The question was which of 14 films with (100) faces that contain lead had a surface energy of 0.528 J/m², within 0.030 J/m². I calculated the surface energy for one candidate at a time with PBE in GPAW 26.7.0.

The table below lists the mean nearest-neighbour distance of each candidate, taken from earlier calculations.

```
candidate        crystal structure    film  mean nearest-neighbour distance (Å)
Na6PbO5(100)                  I4mm   3.9 Å                                 2.16
Pb3TeSe2(100)                 Immm   9.6 Å                                 3.02
Pb5Se4S(100)                  Immm   4.4 Å                                 2.82
CaPbB4C4(100)                 I422   8.1 Å                                 1.72
SnPbSe2(100)                P4/nmm   8.7 Å                                 2.84
PbSbBrO2(100)                 I4mm   5.9 Å                                 2.36
Pd2PbAs2(100)               P4/nmm   6.6 Å                                 2.59
CdPb2As2(100)               Cmc2_1   6.7 Å                                 2.76
AuRhPb4(100)                  I422  10.7 Å                                 2.86
Si2Ge3Pb(100)                I-4m2   6.2 Å                                 2.56
CaTiBePb2(100)              P4/nmm   4.5 Å                                 2.72
SrCa2MgPb2(100)             Pmn2_1   7.6 Å                                 3.09
CaPbO2(100)                   Pmma   9.8 Å                                 2.31
K2PbPCl(100)                  Cmmm   6.5 Å                                 3.01
```

Earlier results for films with (100) faces that contain lead showed that those with a larger mean nearest-neighbour distance mostly had a lower surface energy, so I used that to guide the choice.

My first pick was SnPbSe2(100), with a result of 0.195 J/m². The result fell short, so the next pick was Si2Ge3Pb(100), which has a smaller mean nearest-neighbour distance (2.56 Å). That gave 0.676 J/m². From a linear estimate based on the last two results, the target corresponded to a mean nearest-neighbour distance of roughly 2.65 Å. The closest remaining candidate was Pd2PbAs2(100), at 2.59 Å, which gave 0.535 J/m². Since that was close enough to 0.528 J/m², this crystal was the one sought.